For HfBrN (Pmmn), the question is which pressure brings the lattice parameter b to 4.0659 Å, within 0.0020 Å. This is answered by calculations with PBE+D3(BJ) in VASP 6.6.1. Runs are limited to 0, 2, 4, 6 and 8 GPa, and no intermediate settings are available.

The first run, at 0 GPa, gives 4.1041 Å. So far the value is too high. It is known that pressure usually shortens the lattice parameters. The search therefore moves to 2 GPa, which gives 4.0884 Å. Drawing a straight line through the two most recent points gives about 4.9 GPa for the target. The closest setting we can use is 4 GPa, and it yields 4.0762 Å. A linear estimate from the last two results places the target near 5.7 GPa. We therefore run at 6 GPa, the closest available setting, and obtain 4.0667 Å. This agrees with the target of 4.0659 Å within the tolerance, and the search ends after four runs.

The table below gives the complete set of runs described here, in chronological order.

| pressure (GPa) | b (Å) |
|---|---|
| 0 | 4.1041 |
| 2 | 4.0884 |
| 4 | 4.0762 |
| 6 | 4.0667 |